# The maximum zone-centre phonon frequency without LO shift of crystals that contain oxygen and the choice of a candidate

Which of 10 crystals that contain oxygen has a maximum zone-centre phonon frequency without LO shift of 326.32 cm⁻¹, within 6.00 cm⁻¹? The maximum zone-centre phonon frequency without LO shift is calculated with SevenNet-l3i5 in SevenNet, one candidate at a time.

From earlier calculations, the candidates have the following values of mean nearest-neighbour distance.

```
candidate	structure	mean nearest-neighbour distance (Å)
Sr2RuSnO6	I4/m	2.14
SnSiO4	Cmmm	1.85
La2TaNbO8	C2	2.00
Ba3ZrSn2O9	P-3m1	2.27
Nd2Ti2SeO5	P4/mmm	2.19
CaHfAl2O6	Imm2	1.95
RbCd2BO3F2	R32	1.91
CaZrCuO4	I4mm	2.06
Sr4As2O	I4/mmm	2.76
MoTeO6	Pmm2	1.88
```

Among crystals that contain oxygen, a larger mean nearest-neighbour distance has in earlier results mostly gone with a lower maximum zone-centre phonon frequency without LO shift. The search makes use of this. The search begins with MoTeO6. Its maximum zone-centre phonon frequency without LO shift is calculated as 788.12 cm⁻¹. As the value is above the target, Nd2Ti2SeO5 is tried next, having a larger mean nearest-neighbour distance (2.19 Å). It yields 645.82 cm⁻¹. Since the result is too high, Sr4As2O is chosen next for its larger mean nearest-neighbour distance of 2.76 Å. The result is 325.57 cm⁻¹. The crystal therefore meets the requirement, and the search stops after three runs.